# Searching over the share of Br replaced by Cl for a chosen mean nearest-neighbour distance of Zn2PBr (P3m1)

Using PBE+D3(BJ) in the unnamed plane-wave code, I searched for the share of Br replaced by Cl at which Zn2PBr (P3m1) has a mean nearest-neighbour distance of 2.3426 Å, within 0.0020 Å. As for the grid, it covers 0, 33.3, 66.7 and 100 % and nothing in between, since no other settings could be run.

A first run at 0 % yields 2.3646 Å. With the first run at the end of the range already too high, the search could only move one way. Running 66.7 % gave 2.3461 Å.

Right direction, not far enough. Going further to 100 % gives 2.3371 Å. In the end no available setting works. The target, 2.3426 Å, lies between the results of the neighbouring settings 66.7 % and 100 %, and both fall outside the tolerance. 66.7 % is closest, at 2.3461 Å, and a straight-line estimate between the two puts the target near 80 %.